**Which biaxial strain in the (001) plane gives Nb2ZnCdS7 (C2) the strain normal to the plane we want?**

At which biaxial strain in the (001) plane does the strain normal to the plane of Nb2ZnCdS7 (C2) reach -1.436 %, within 0.200 %? We answer this with PBEsol calculations in VASP 6.6.1. In this exercise, calculations are limited to -1.5, -0.75, +0.75 and +1.5 %.

The calculation at +0.75 % comes out at -0.770 %. The current value is too high. We know that a crystal that is stretched in a plane usually gets thinner across it. That points to +1.5 % as the next setting, and it gives -1.530 %. This is within the tolerance, so the search ends here. For exactly -1.436 %, interpolating between the runs gives a setting of about +1.407 %.